## Finding the biaxial strain in the (001) plane that gives Ba2NbSnO6 (P4/mmm) a chosen mean nearest-neighbour distance

The task is to find the biaxial strain in the (001) plane at which Ba2NbSnO6 (P4/mmm) has a mean nearest-neighbour distance of 2.236 Å, within 0.002 Å, using PBE in VASP 6.6.1. Calculations are available only at -1.5, -0.75, 0, +0.75 and +1.5 %.

Starting at -0.75 %, the value is 2.225 Å. +0.75 % comes next and gives 2.242 Å. It was chosen because the value so far is too low and stretching a crystal usually moves its atoms apart. Through the last two results, a straight line meets the target at about +0.22 %, so the next run is at 0 %. It gives 2.235 Å. That is close enough to 2.236 Å. The search needed three runs in all.